The question is which strain along [010] under uniaxial stress gives YTaPb2O6 (Amm2) a volume per atom of 16.452 Å³, allowing a deviation of 0.020 Å³. I answer it with SIESTA 5.4.2, at the PW91 level. Only the settings 0, +1.5, +3 and +4.5 % are open to calculation.

Beginning with 0 %, I get 16.024 Å³.

I next try +1.5 %, because the current value is too low and stretching a crystal usually gives it more volume. The run gives 16.145 Å³.

On a straight line through the last two runs the target lies at about +5.3 %, so I go to +4.5 %, the nearest setting on offer. It gives 16.449 Å³.

The result falls inside the tolerance, and I stop the search at this point.